This section looks for a shear modulus of 131.71 GPa, to within 4.00 GPa, among 13 crystals that contain hafnium. The shear modulus of each candidate is computed separately with PET-OMat-S in UPET 0.3.1. Earlier calculations give the formation energy for every candidate, as shown in the following table.

<table>
<tr><th>candidate</th><th>structure</th><th>formation energy (eV/atom)</th></tr>
<tr><td>HfNb2CN2</td><td>Immm</td><td>-1.091</td></tr>
<tr><td>ZrHfS</td><td>Imm2</td><td>-1.053</td></tr>
<tr><td>HfPtGe</td><td>half-Heusler</td><td>-0.971</td></tr>
<tr><td>HfTiNb2Ge8</td><td>C222</td><td>-0.393</td></tr>
<tr><td>Zr6HfVN8</td><td>P2/m</td><td>-1.697</td></tr>
<tr><td>Zr3Hf</td><td>Pmmm</td><td>0.044</td></tr>
<tr><td>Hf6C5</td><td>C2/m</td><td>-0.980</td></tr>
<tr><td>ZrHfTiAlN</td><td>Amm2</td><td>-0.992</td></tr>
<tr><td>Zr2HfN3</td><td>Cmmm</td><td>-1.813</td></tr>
<tr><td>HfNb2WSi4</td><td>Pm</td><td>-0.476</td></tr>
<tr><td>Zr3Hf2TiN4</td><td>Cm</td><td>-1.426</td></tr>
<tr><td>Hf3Nb5N8</td><td>Pmm2</td><td>-1.337</td></tr>
<tr><td>ZrHf2Ti3C2N4</td><td>Amm2</td><td>-1.497</td></tr>
</table>

For crystals that contain hafnium, earlier results indicate that the shear modulus is mostly lower where the formation energy is higher. The choice of candidates follows this.

The first candidate is ZrHfS, with a shear modulus of 57.49 GPa.

The value is too low, so we turn to Zr2HfN3, whose formation energy is lower at -1.813 eV/atom. Its result is 131.69 GPa.

With a result inside the tolerance, this is the crystal sought, found after two runs.